I go through 10 crystals that contain sodium one by one, calculating the mean nearest-neighbour distance with PET-OMat-S in UPET, until one is within 0.050 Å of 3.234 Å. The mean atomic mass of each candidate, known before the search:

\begin{tabular}{lrr}
\hline
candidate & structure & mean atomic mass (u) \\
\hline
NaGe5 & P-42\_1m & 64.4 \\
Na2Li2Se3S & P3m1 & 41.1 \\
Ba2NaLiPd2H6 & P-3m1 & 43.6 \\
NaCrSeS & R3m & 46.5 \\
NaPC & Pmmn & 22.0 \\
Na2HfCoO4 & C2/m & 43.4 \\
NaLiIn2Te2 & P-3m1 & 85.8 \\
NaMgGe & P4/nmm & 40.0 \\
Na3SbSeS3 & R3m & 45.7 \\
NaEuInHg & P4/nmm & 122.6 \\
\hline
\end{tabular}

In earlier results for crystals that contain sodium, mean atomic masses and mean nearest-neighbour distances mostly rise together, a higher mean atomic mass with a larger mean nearest-neighbour distance. That guides which candidate I try.

Run 1 is NaCrSeS, giving 2.577 Å. Too low. I switch to a higher mean atomic mass, choosing NaLiIn2Te2 at 85.8 u: 3.253 Å. This is the crystal I was looking for, and the search ends after two runs.